The aim is to find the biaxial strain in the (010) plane for which WMo3N2 (C2/m) has a density of 11.44 g/cm³, to within 0.03 g/cm³. Calculations with LDA, carried out in VASP, serve this purpose. Results can be obtained at -2, -1, 0, +1 and +2 %, and at no other settings.

At 0 %, the first run produces a value of 11.77 g/cm³. It is known that stretching a crystal usually lowers its density. As the value at this stage is too high, the search proceeds to +1 %, which gives 11.61 g/cm³. A straight line through the last two runs reaches the target at about +2.1 %. The nearest available setting is +2 %, which gives 11.44 g/cm³. The result is therefore close enough to the target of 11.44 g/cm³, and the search ends after three runs.